Our aim was to tune the biaxial strain in the (110) plane until the minimum direct gap of Al2Ga3InP6 (P-4m2) came within 0.01 eV of 2.59 eV. All runs were done in GPAW 26.7.0 with PBE0@PBE. Before these calculations, the crystal structures had been relaxed with PBEsol. The runs were limited to -3, -2, -1 and 0 %, so no other settings were available to us.

We started at −3 % and got 2.48 eV. The value from the first run, at the extreme setting, was too low. With only one direction left to go, we moved on to −1 %. This run gave 2.68 eV. Drawing a straight line through the last two results puts the target near −1.9 %, so we ran the closest available setting, −2 %, and got 2.58 eV. We stopped here, since this result is within the tolerance. In total the search took three runs.

The table below lists all the runs described above, in the order in which they were made.

| strain (%) | minimum direct gap (eV) |
|---|---|
| −3 | 2.48 |
| −1 | 2.68 |
| −2 | 2.58 |